The aim was to find the pressure at which the mean nearest-neighbour distance of CdTe (zinc blende) reached 2.7909 Å, within 0.0040 Å. This was determined by calculations with PBEsol in VASP. Only the settings 0, 1, 2, 3 and 4 GPa were accessible to the calculations.

The first run, at 0 GPa, gave 2.8117 Å.

The current value was too high, and because pressure usually brings the atoms closer together, the search turned to the side this implied. At 1 GPa the result was 2.7906 Å.

This met the target of 2.7909 Å within the tolerance, and no further runs were made.